At which biaxial strain in the (001) plane does the in-plane stress of ZnCd2HgS4 (Pm) come to 1.3 GPa, within 0.3 GPa? Calculations with r2SCAN in VASP answer this. Runs are available only at the following settings: -3, -1.5, +1.5 and +3 %.

Starting at +3 %, the calculation gives 2.6 GPa. So far the result is too high. It is known that more stretching needs more tensile stress, which points the search toward −1.5 %. That run gives −1.3 GPa.

A straight line through the last two runs reaches the target at about +1.5 %. The nearest available setting is +1.5 %, which gives 1.3 GPa. This result is close enough to the target of 1.3 GPa, and the search stops after three runs.